### Setting the pressure so that ScAl3N4 (Pm-3m) has the required lattice parameter a

Problem: at which pressure does the lattice parameter a of ScAl3N4 (Pm-3m) reach 4.152 Å, to within 0.003 Å? This is answered by calculations with PBE in VASP. We may carry out runs at 0, 4, 8 and 12 GPa and at no intermediate or additional settings.

A first calculation at 8 GPa yields 4.173 Å.

The current result is too high. Given that pressure usually shortens the lattice parameters, 12 GPa is the sensible next choice, and it yields 4.152 Å.

This is within the tolerance of the target, so the search ends here.